At what pressure does the lattice parameter b of Cu3Au4PdSn4 (C2/m) come to 13.00 Å? A result within 0.01 Å is accepted, and each run is made with PET-OMat-S in UPET. Calculations can be carried out at the following settings only: 0, 1.5, 3 and 6 GPa.

First, the calculation is carried out at 0 GPa. The result is 13.11 Å.

It is known that pressure usually shortens the lattice parameters. With the current value too high, the setting is therefore moved to 3 GPa, and 13.05 Å is obtained.

If the last two points are joined by a straight line, the target is met at roughly 5.5 GPa. At 6 GPa, the nearest setting that can be used, the result is 13.00 Å.

This value is accepted, as it lies within the tolerance of the target.

The runs are collected in the following table, in the order in which they were made.

```json
[
  {"pressure (GPa)": 0, "b (Å)": 13.11},
  {"pressure (GPa)": 3, "b (Å)": 13.05},
  {"pressure (GPa)": 6, "b (Å)": 13.00}
]
```